# Finding a crystal with a chosen elastic constant C33 among crystals that contain germanium

Calculations with MACE-MPA-0 in MACE 0.3.16 are used to find which of 12 crystals that contain germanium reaches an elastic constant C33 of 83.2 GPa, within 10.0 GPa. We go through the candidates one by one. Earlier calculations give the volume per atom of each candidate. The table below lists these values.

```
candidate,structure,volume per atom (Å³)
TaWGe2,P4/mmm,17.11
Ni2Pt2SiGe,P-6m2,13.32
GeSn2S3,P-3m1,23.40
Mg2TiGeS6,R3,19.51
Si2Ge3Pb,I-4m2,24.65
HfGeO4,I4_1md,11.22
Si7Ge3,R3m,21.24
HfWGeC,R3m,14.56
CdAu2Ru2Ge,P-6m2,16.40
Cu4SiGeO8,I-4,11.97
GaRh3Ge2,P6/mmm,16.84
Co4SiGe3,R3,11.96
```

In earlier results for crystals that contain germanium, crystals with a larger volume per atom mostly show a lower elastic constant C33. The choice of candidate follows this trend.

1. Our first calculation is for Mg2TiGeS6. The elastic constant C33 is 95.9 GPa.
2. Too high. To bring the value down, we move to a larger volume per atom. The next candidate is Si7Ge3 with 21.24 Å³, and it gives 165.4 GPa.
3. The rule of thumb fails for Si7Ge3. Its result lies further from the target, so the volume per atom does not tell the whole story. We go on. We are above the target, so the next crystal should have a larger volume per atom. Si2Ge3Pb fits, with 24.65 Å³, and gives 66.1 GPa.
4. Following the straight line through the last two results leads to a volume per atom near 24.06 Å³. The best match left is GeSn2S3, at 23.40 Å³. Its value is 87.7 GPa.

This crystal meets the target of 83.2 GPa. The search took four runs.